The task is to find the biaxial strain in the (001) plane at which BaTiO3 (cubic perovskite) has a volume per atom of 13.055 Å³, to within 0.040 Å³. The answer is sought through SCAN calculations in VASP 6.6.1. Results can be obtained at -1.2, 0, +1.2 and +2.4 % and at no other setting.

The first calculation, at 0 %, yields 12.745 Å³. The search has so far produced a value that is too low. Because stretching a crystal usually gives it more volume, it proceeds to +2.4 %, where the result is 13.146 Å³. The target lies between the results at 0 % and +2.4 %, so the next run is at +1.2 %, between them. It gives 12.941 Å³. The search ends without a setting within the tolerance. Neighbouring settings +1.2 % and +2.4 % give results on either side of 13.055 Å³. Of these, +2.4 % is closer, with 13.146 Å³. Interpolating linearly places the target at about +1.9 %.

The following table gives every run, in the sequence in which it was performed.

| strain (%) | volume per atom (Å³) |
|---|---|
| 0 | 12.745 |
| 2.4 | 13.146 |
| 1.2 | 12.941 |